## Search over biaxial strain in the (0001) plane for a target strain normal to the plane of Ga2AsN (P3m1)

For Ga2AsN (P3m1), the question is which biaxial strain in the (0001) plane gives a strain normal to the plane of 0.80 % within 0.20 %. Each run is a MACE-MPA-0+D3(BJ) calculation in MACE. The answer is limited to the computed settings, which are -2.4, -1.2, +1.2 and +2.4 %.

The search begins at -2.4 % with a result of 1.82 %. The value so far is too high. Since a crystal that is stretched in a plane usually gets thinner across it, the next run uses +1.2 %, which gives -0.81 %.

The last two results, joined by a straight line, point to about -1.0 %. At -1.2 %, the nearest setting, the result is 0.89 %. This satisfies the tolerance. No more settings are tried.